**Screening of crystals of space group C2/c for a chosen band gap**

The task was to identify, among 15 crystals of space group C2/c, a crystal with a band gap of 6.7 eV ± 0.3 eV. I calculated candidates one by one using HSE06@PBE in GPAW 26.7.0. I took the structures from an earlier relaxation at the PBEsol level. The table below lists the mean atomic mass of each candidate, which was already known.

```
candidate,mean atomic mass (u)
SiGe,50.4
K2HfF6,41.2
InAuS3,81.6
Pb2TeO5,77.7
SrC2N2O2,24.5
Al2SiO5,20.3
Li2TaNbO6,38.4
GaAuO3,62.9
Y2GeO5,41.3
SrTe2C2N2,56.4
Pb2TeSe5,117.1
SbS2,62.0
ZnGeO3,37.2
Pb2TeS5,87.8
Li2HfO3,40.1
```

To choose among the candidates, I rely on earlier results for crystals of space group C2/c, which show that those with a higher mean atomic mass mostly have a smaller band gap. I started with Pb2TeS5 and obtained 0.9 eV. The result is below the target. Next came ZnGeO3, with a lower mean atomic mass of 37.2 u, which gave 3.8 eV. Since the value falls short of the target, I took Al2SiO5, whose mean atomic mass is lower at 20.3 u. The result was 7.8 eV. From a straight line through the last two results, the target lies at a mean atomic mass of about 24.9 u. The run for SrC2N2O2, the nearest remaining candidate at 24.5 u, gave 6.7 eV. With this result inside the tolerance, I have found the crystal, after four runs.